Which of the crystals that contain copper has the wanted degree of spin polarisation near the Fermi level

We now ask which of 9 crystals that contain copper has a degree of spin polarisation near the Fermi level of 11.50 %, within 2.00 %. The degree of spin polarisation near the Fermi level is calculated with r2SCAN+rVV10 in VASP, one candidate at a time. The crystal structures used here had been relaxed beforehand with PBE.

For every candidate the mean atomic mass is known in advance, as listed below.

| candidate | structure | mean atomic mass (u) |
|---|---|---|
| Co4Cu3Ag | I4/mmm | 67 |
| MnCu5 | P2/m | 62 |
| MnCu2SnS4 | I-42m | 54 |
| RbVCuN2 | P-4m2 | 46 |
| CoCu2Pt | P2/m | 95 |
| CoNi2Cu | Cmmm | 60 |
| CoNi2Cu | R3m | 60 |
| MnCuSb | half-Heusler | 80 |
| TaCo2Cu | P4/mmm | 91 |

The choice is guided by what earlier results show for crystals that contain copper. Within this group, a higher mean atomic mass mostly comes with a lower degree of spin polarisation near the Fermi level.

1. The calculation for RbVCuN2 comes first and gives 99.12 %.
2. Since the value is too high, the next candidate should have a higher mean atomic mass. We take TaCo2Cu, with 91 u, which gives 11.91 %.

That matches the target of 11.50 %, so this is the crystal we wanted, and the search is complete after two runs.